## The net spin moment per atom of films with (11-20) faces that contain oxygen: selection of a crystal with the wanted value

From 8 films with (11-20) faces that contain oxygen, a crystal with a net spin moment per atom of 0.314 μB, within 0.040 μB, is to be found. Candidates are calculated singly with r2SCAN in the unnamed plane-wave code. The table below lists the mean nearest-neighbour distance of every candidate, as obtained in earlier calculations.

| candidate | crystal structure | film | mean nearest-neighbour distance (Å) |
|---|---|---|---|
| Gd2O3(11-20) | – | 7 Å, Gd at the surface | 2.20 |
| La2CoCuO6(11-20) | R-3 | 5.5 Å | 1.94 |
| GdScO3(11-20) | – | 7 Å, Sc at the surface | 2.06 |
| Mn2ZnO6(11-20) | P-31m | 9.6 Å | 1.79 |
| GdGaO3(11-20) | – | 7 Å, Ga at the surface | 1.92 |
| LaGdO3(11-20) | – | 7 Å, La at the surface | 2.28 |
| La2MgMnO6(11-20) | R-3 | 11.0 Å | 1.99 |
| CoAs2O6(11-20) | P-31m | 4.8 Å | 1.77 |

Among films with (11-20) faces that contain oxygen, a larger mean nearest-neighbour distance has mostly been found together with a larger net spin moment per atom in earlier calculations, and the search is guided accordingly. The first candidate is Mn2ZnO6(11-20), with a net spin moment per atom of 0.444 μB. The result is too high. CoAs2O6(11-20), whose mean nearest-neighbour distance is smaller at 1.77 Å, follows and gives 0.333 μB. The crystal sought is thus identified after two runs.